We're searching for the pressure that gives CaMg3H8 (Immm) a band gap of 5.48 eV, plus or minus 0.02 eV, by running GLLB-SC in GPAW at several settings. The structures weren't relaxed again. They had been relaxed with PBEsol before. The set of possible runs is limited to 0, 1.5, 3, 4.5 and 6 GPa.

So first we try 0 GPa. That gives 5.81 eV. So the opening run was at the edge of the range, and it gave too high a value. There is no room to go further out, which means every remaining candidate is on one side. We take 3 GPa next and get 5.58 eV.

A linear estimate from the last two points puts the target near 4.3 GPa. So we go to 4.5 GPa, the closest available setting, and get 5.47 eV. So the result falls within the tolerance, and the search is finished after three runs.